# Searching point defects in crystals that contain phosphorus for a crystal with the maximum gap near the Fermi level I need

The aim is to find, among 17 point defects in crystals that contain phosphorus, a crystal whose maximum gap near the Fermi level is 5.910 eV to within 0.050 eV. Each candidate is calculated in turn with PBE using VASP 6.6.1. From earlier calculations, the distance to the site's neighbours of each candidate is already known:

\begin{tabular}{lrrr}
\hline
candidate & crystal structure & defect & mean distance to neighbours (Å) \\
\hline
Al4AsP3 & Amm2 & Pb-doped, cell of 32 atoms & 2.714 \\
BPO4 & I-4 & Ge-doped, cell of 30 atoms & 1.760 \\
Li4Zn4As3P & P-43m & Te-doped, cell of 24 atoms & 2.818 \\
BP & I-4m2 & Si-doped, +1.6\% biaxial strain in the (001) plane, cell of 32 atoms & 2.037 \\
AlIn5P6 & Pm & Cd-doped, cell of 24 atoms & 2.560 \\
AlGaSbP & R3m & Mg-doped, cell of 28 atoms & 2.643 \\
Al3AsP2 & Cm & 12.5\% S & 2.465 \\
Al6Sb4AsP & C222 & Ge-doped, cell of 24 atoms & 2.490 \\
AlGa3In2P6 & Cm & 25\% Cd & 2.533 \\
Al3As2P & Cm & Cd-doped, cell of 36 atoms & 2.593 \\
Al4GaAsP4 & Cm & Si-doped, cell of 30 atoms & 2.428 \\
Ga6AsP5 & R3 & Pb-doped, cell of 24 atoms & 2.704 \\
Ga5As3P2 & R3m & Se-doped, cell of 30 atoms & 2.580 \\
Al2GaP3 & Cm & In-doped, cell of 24 atoms & 2.529 \\
GaP & zinc blende & As-doped, cell of 32 atoms & 2.457 \\
AlIn2As2P & Cm & 16.7\% Si & 2.540 \\
InAgPCl & Cm & 11.1\% Mg, +4.5\% biaxial strain in the (10-10) plane & 2.532 \\
\hline
\end{tabular}

In earlier results for point defects in crystals that contain phosphorus, those with a larger distance to the site's neighbours have mostly had a smaller maximum gap near the Fermi level, and this guides the choice here. Starting with In-doped Al2GaP3, the calculation gives 1.601 eV. The value falls short, so the next choice is Ge-doped BPO4, whose distance to the site's neighbours of 1.760 Å is smaller. Its result is 5.944 eV. This is the one we were after, which ends the search after two runs.